The aim is a density of 5.45 g/cm³ (tolerance 0.01 g/cm³) for Cr2AlC (P6_3/mmc), to be reached by adjusting the biaxial strain in the (0001) plane. All runs are carried out with VASP at the PBE level. No settings other than -2.25, -1.5, -0.75 and 0 % are available for runs.

The first run, at 0 %, gives 5.34 g/cm³. Because stretching a crystal usually lowers its density, a value that is too low indicates on which side the search should continue. Accordingly, -1.5 % is tried next, and 5.45 g/cm³ is obtained. The target of 5.45 g/cm³ is thus reached within the tolerance, and the search ends here.